Runs at different values of the strain along [1-100] under uniaxial stress were performed with non-SCC DFTB in DFTB+ in order to bring the density of SiC (R3m) to 3.08 g/cm³, within 0.01 g/cm³. Only the settings -3, -1.5, 0, +1.5 and +3 % could be sampled in the runs.

The first calculation, at 0 %, gives 3.16 g/cm³.

It is known that stretching a crystal usually lowers its density. With the value so far too high, +1.5 % was therefore calculated next, giving 3.12 g/cm³.

The straight line through the two latest values crosses the target at roughly +3.0 %. Accordingly, +3 % is chosen as the nearest available setting, and 3.08 g/cm³ is obtained.

This is within the tolerance of the target, 3.08 g/cm³, and the search was ended after three runs.